For Ba3Sn2 (P4_32_12) we set out to find the strain along [001] under uniaxial stress at which its transverse strain reaches 0.26 %, within 0.03 %, by calculation with PET-MAD-S 1.6 in UPET. The calculations could only be carried out at -1, -0.5, +0.5 and +1 %, so the answer has to be read from these settings.

The first run, at +0.5 %, gave -0.14 %. Since a crystal that is stretched in one direction usually shrinks across it, and the value found so far was too low, the search shifted to -1 %, where the result was 0.28 %.

That is close enough to the target of 0.26 %, and no further runs were needed. Interpolating between the runs, we estimate that exactly 0.26 % would be reached at about -0.929 %.